The aim of this search is to find the share of Ga replaced by Al at which the density of Li2GaRh (F-43m) reaches 4.759 g/cm³, within 0.070 g/cm³. The question is answered with SCAN+rVV10 calculations in VASP. For this question, the available settings are 0, 50, 75 and 100 %. Runs at any setting in between cannot be made.

The first calculation, at 0 %, gives 6.043 g/cm³. With the first run at an extreme setting and its value too high, all remaining choices lay on one side. Of these, 75 % was taken next. Its result was 4.978 g/cm³. A linear estimate from the last two points puts the target at roughly 90 %. The next run is therefore made at 100 %, the nearest available setting, and gives 4.618 g/cm³. Since the target of 4.759 g/cm³ falls between the results for 75 % and 100 %, and these are neighbouring settings, no setting in between is available to try. Neither result is within the tolerance, so the search stops here. The better of the two is 100 %, with 4.618 g/cm³, and interpolating linearly gives about 90 % as the point where the target would be met.